**Setting the minimum direct gap of Ag3AsSe3 (R3c) by adjusting the biaxial strain in the (0001) plane**

Here I determine the biaxial strain in the (0001) plane at which Ag3AsSe3 (R3c) reaches a minimum direct gap of 0.88 eV, within 0.01 eV, by calculation with PBEsol in SIESTA. I can only carry out calculations at 0, +0.75, +1.5 and +2.25 % and at no other setting.

At 0 % I obtain 0.97 eV. Starting from the extreme setting gave a value that is too high, so I move inward to +0.75 %. The result is 0.88 eV. This satisfies the tolerance, so no further run is needed.